Here we have 14 crystals that contain aluminium, and we want the one whose degree of spin polarisation near the Fermi level is 66.9 %, within 4.0 %. We'll compute degree of spin polarisation near the Fermi level candidate by candidate with PBEsol in GPAW. Let's start from what we have: the volume per atom of every candidate, known from earlier calculations.

| candidate | structure | volume per atom (Å³) |
|---|---|---|
| AlCo2Ni | Pmmm | 11.05 |
| VAlSe2O2 | Cmmm | 14.36 |
| AlCoCuIr | P3m1 | 12.58 |
| VAlCo2 | Heusler | 11.57 |
| Al2CoNi | P2/m | 12.13 |
| AlCu2W | Heusler | 13.28 |
| NbCr2AlTe6 | R3 | 23.71 |
| AlCo3 | P-6m2 | 11.18 |
| Al2Co3Ir3 | P-6m2 | 12.66 |
| YTiAl2O6 | P4/mmm | 9.68 |
| TiAlO3 | R3c | 9.54 |
| NbCr2AlSe6 | R3 | 19.58 |
| Al2RuBiO6 | R3 | 10.49 |
| TaMn2Al | Heusler | 13.08 |

For crystals that contain aluminium, a larger volume per atom has mostly gone with a lower degree of spin polarisation near the Fermi level in earlier results, so that's a useful guide here. We start with TaMn2Al, and its degree of spin polarisation near the Fermi level comes out at 93.2 %. The value being too high, the search turns to VAlSe2O2, which has a larger volume per atom (14.36 Å³). Its calculated value is 67.9 %. That matches the target of 66.9 % within the tolerance, so this crystal is the one we wanted.